Screening crystals that contain magnesium for a target Debye temperature

Which of 9 crystals that contain magnesium has a Debye temperature of 748.51 K, within 10.00 K? The Debye temperature is calculated with rigid-ion Morse in LAMMPS 22 Jul 2025, one candidate at a time. The mean atomic mass of each candidate, known beforehand, is listed below.

| candidate | mean atomic mass (u) |
|---|---|
| Mg4ZnO5 (C2/m) | 24.26 |
| Mg4ZnNi3O8 (P-6m2) | 29.17 |
| Mg4SiGeO8 (I-4) | 23.28 |
| MgGe2O5 (P-1) | 31.20 |
| Mg2ZrTiO6 (R3) | 28.37 |
| SrMg3O4 (Pm-3m) | 28.07 |
| MgAl2O4 (spinel) | 20.32 |
| Mg3ZnO4 (Pm-3m) | 25.29 |
| MgZn5O6 (P31m) | 37.27 |

Earlier results for crystals that contain magnesium show that those with a higher mean atomic mass mostly have a lower Debye temperature. This guides the choice of candidates. The calculation for Mg4SiGeO8, the first candidate, yields 470.33 K. Below the target. Next is MgAl2O4, whose mean atomic mass is lower at 20.32 u, with a result of 746.74 K. This crystal matches the target value 748.51 K, so the search stops after two runs.